**Choice of the biaxial strain in the (001) plane for a prescribed band gap of NbSbO5 (Cc)**

Objective: the biaxial strain in the (001) plane at which NbSbO5 (Cc) has a band gap of 2.217 eV, to within 0.007 eV. Method: WC as implemented in Quantum ESPRESSO 7.5. Input structures were relaxed with PBE in a separate step. Calculations are available only at the following settings: -2.4, -1.6, -0.8 and 0 %.

An initial run at 0 % gives 2.075 eV. An extreme setting was tried first. Its result was too low, which leaves only the settings on one side of it. Of these, −0.8 % is run next and gives 2.124 eV. The linear estimate is −2.32 %. The nearest setting, −2.4 %, is calculated next and gives 2.216 eV. This meets the target of 2.217 eV within tolerance, and the search stops.